This exercise looks for a transverse speed of sound of 3.55 km/s, within 0.08 km/s, among 10 crystals of three elements. Candidates are run one after the other with PET-OMat-S in UPET.

Known values of the mean nearest-neighbour distance from earlier calculations are given for all candidates in the table below.

| candidate | structure | mean nearest-neighbour distance (Å) |
|---|---|---|
| MgOsO3 | R-3 | 2.00 |
| VCo2Pb | Heusler | 2.66 |
| VNi2Si | Pmm2 | 2.43 |
| Zn4SnS5 | R3m | 2.40 |
| ScZrHf2 | Pmm2 | 3.15 |
| MgSnO3 | R-3 | 2.06 |
| TaNbRu2 | P4mm | 2.71 |
| FeRuSb4 | P2_12_12 | 2.59 |
| Si5SnN8 | Pm | 1.76 |
| BaCu2S3 | Cmcm | 2.45 |

Earlier results for crystals of three elements show that those with a larger mean nearest-neighbour distance mostly have a lower transverse speed of sound. This guides the choice of the next candidate.

The first candidate is Zn4SnS5. Its transverse speed of sound comes out as 2.64 km/s.

We need a higher value and therefore a smaller mean nearest-neighbour distance. The next candidate, MgOsO3 (2.00 Å), yields 2.78 km/s.

Since the value is below the target, the next choice is Si5SnN8, whose mean nearest-neighbour distance is smaller at 1.76 Å. The result is 4.80 km/s.

The search ends without a match. Based on the results so far and the search rule, the wanted crystal should have a mean nearest-neighbour distance between 1.76 Å and 2.00 Å, but none of the untried candidates falls in that range. The closest result came from MgOsO3, with 2.78 km/s.